A screen of tellurium-doped crystals that contain selenium for a chosen gap between filled and empty levels

The task is to find, among 12 tellurium-doped crystals that contain selenium, a crystal whose gap between filled and empty levels is 0.66 eV, within 0.03 eV. Each candidate is calculated in turn with r2SCAN+D3(BJ) as implemented in the unnamed plane-wave code. Earlier calculations provide the distance to the site's neighbours for every candidate. These values are collected below.

| candidate | crystal structure | defect | mean distance to neighbours (Å) |
|---|---|---|---|
| HfSnSe2S2 | P3m1 | Te-doped, cell of 24 atoms | 2.85 |
| Bi2Se3 | R-3m | Te-doped, cell of 35 atoms | 3.17 |
| WSeS | C2/m | Te-doped, cell of 24 atoms | 2.71 |
| WMoSe2S2 | Cm | Te-doped, cell of 36 atoms | 2.69 |
| MgSe | rock salt | Te-doped, cell of 54 atoms | 2.83 |
| HfSe2 | – | Te-doped, sheet, cell of 48 atoms | 2.89 |
| SnSeS | P2/m | Te-doped, cell of 24 atoms | 2.87 |
| Bi4Se3 | R-3m | Te-doped, cell of 28 atoms | 3.05 |
| Al3Ga5Se4S4 | P3m1 | Te-doped, cell of 48 atoms | 2.63 |
| MoSe2 | P6_3/mmc | Te-doped, cell of 24 atoms | 2.70 |
| W2Se3S | P3m1 | Te-doped, cell of 24 atoms | 2.70 |
| Zn5HgSeS5 | P3m1 | Te-doped, cell of 48 atoms | 2.55 |

For tellurium-doped crystals that contain selenium, earlier results indicate that the gap between filled and empty levels is mostly smaller when the distance to the site's neighbours is larger. The search makes use of this. The search begins with Te-doped MgSe. Its gap between filled and empty levels is 2.35 eV. Since the result is too high, the next candidate should have a larger distance to the site's neighbours. We choose Te-doped Bi2Se3, with 3.17 Å, and obtain 0.68 eV. This crystal is therefore the one that was sought, and the search ends after two runs.